The band gap of SiO2 (P4_12_12) as a function of share of Si replaced by Ge: search for the target value

Sought is the share of Si replaced by Ge at which SiO2 (P4_12_12) has a band gap of 3.15 eV, within 0.10 eV. Calculations with PBEsol in GPAW are used. The settings available for runs are limited to 0, 25, 50, 75 and 100 %.

The calculation at 25 % yields 4.60 eV. Since the result is too high and one run does not show the direction, 75 % is tried next. The result is 3.56 eV. The linear estimate based on the last two runs is 95 %. Taking the nearest available setting, 100 %, yields 3.20 eV. The target of 3.15 eV is thus met within the tolerance, and the search is concluded after three runs.